Among 13 crystals of space group P6_3/mmc, we search for one with a mean nearest-neighbour distance of 2.677 Å within 0.020 Å, calculating each candidate separately with LAK in VASP 6.6.1. The mean atomic mass is already known for each candidate and is listed in the table below.

| candidate | mean atomic mass (u) |
|---|---|
| TaMoN2 | 76 |
| Cu | 64 |
| NbC | 52 |
| HfAlPd2 | 105 |
| InNi2 | 77 |
| KBeSb | 57 |
| TiTa2AlC2 | 77 |
| Ta2InC | 122 |
| TaC | 96 |
| TiNb2AlC2 | 47 |
| Cr2AlC | 36 |
| RuMoN2 | 56 |
| VC | 31 |

The choice was guided by earlier results for crystals of space group P6_3/mmc, among which those with a higher mean atomic mass mostly also have a larger mean nearest-neighbour distance.

For the first candidate, RuMoN2, the result is 2.167 Å. The value lies below the target. The next candidate, HfAlPd2, has a higher mean atomic mass of 105 u and gives 2.666 Å. The search stopped here, since this crystal gives the required value within the tolerance.